Finding the strain along [001] under uniaxial stress that gives TiAlGa (I4_1md) a chosen volume per atom

For TiAlGa (I4_1md), we look for the strain along [001] under uniaxial stress that gives a volume per atom of 15.294 Å³, to within 0.020 Å³. Each run is a PET-OMAD-S calculation in UPET. Only the settings 0, +1, +2 and +3 % are open to calculation, and no values in between can be tried.

Our first calculation is made at 0 %. It gives 15.262 Å³. So far the value is too low. Physics gives a clear hint here: stretching a crystal usually gives it more volume. Following that hint, we move to +2 % and obtain 15.429 Å³. The target is caught between 0 % and +2 %. A run at +1 %, in between, gives 15.345 Å³. The target of 15.294 Å³ lies between the results for 0 % and +1 %, two neighbouring settings, but neither result is within the tolerance. The closer of the two is 0 %, with 15.262 Å³. A straight line between the two results reaches the target at about +0.4 %.